The question is which of 10 crystals of space group P-4m2 that contain arsenic has a band gap of 0.804 eV, within 0.030 eV. The band gap is calculated with optB88-vdW in CP2K 2026.2, one candidate at a time.

For each candidate, the volume per atom is known from earlier work. The table lists them.

\begin{tabular}{lr}
\hline
candidate & volume per atom (Å³) \\
\hline
Li2Zn2AsP & 16.961 \\
GaInAs2 & 26.984 \\
AlBAs2 & 18.701 \\
Al2SbAs & 26.810 \\
ZnSnAs2 & 26.756 \\
GaAlAs2 & 23.825 \\
GaBAs2 & 18.755 \\
GaIn5As6 & 29.069 \\
Ga2SbAs & 27.295 \\
In2AsP & 28.307 \\
\hline
\end{tabular}

Looking at earlier results for crystals of space group P-4m2 that contain arsenic, the ones with a larger volume per atom mostly show a smaller band gap, so the volume per atom serves as a guide in the choice.

Starting with GaAlAs2, the result is 0.763 eV. Too low. A smaller volume per atom should help, so GaBAs2 is next, with a volume per atom of 18.755 Å³, and it gives 0.540 eV. That goes against the rule of thumb: GaBAs2 is further from the target, so the volume per atom alone doesn't decide it. We are below the target, so I chose Li2Zn2AsP, which has a smaller volume per atom (16.961 Å³). The calculation gives 0.824 eV. So this crystal is the one, found after three runs.